Among 9 crystals that contain iodine, I want the one whose density comes to 5.0 g/cm³ within 0.1 g/cm³. The density is calculated with rev-vdW-DF2 in Quantum ESPRESSO, candidate by candidate.

The candidates with their known mean atomic mass:

```
candidate        mean atomic mass (u)
IF3 (Cmc2_1)                       46
As4PI (P4mm)                       76
SbSeI (Pnma)                      109
Ta2I2F11 (C2)                      55
SnICl (Pnma)                       94
TlI (Cmcm)                        166
InCuI4 (C2/m)                     114
TlI (CsCl type)                   166
CdPb2I6 (P3m1)                    143
```

I go by a trend from earlier results for crystals that contain iodine: the ones with a higher mean atomic mass mostly also have a higher density.

1. For TlI (CsCl type), the first candidate, the density is 7.4 g/cm³.
2. Too high. I switch to a lower mean atomic mass, choosing Ta2I2F11 at 55 u: 5.0 g/cm³.

It matches 5.0 g/cm³ within the tolerance, so this is the crystal I wanted.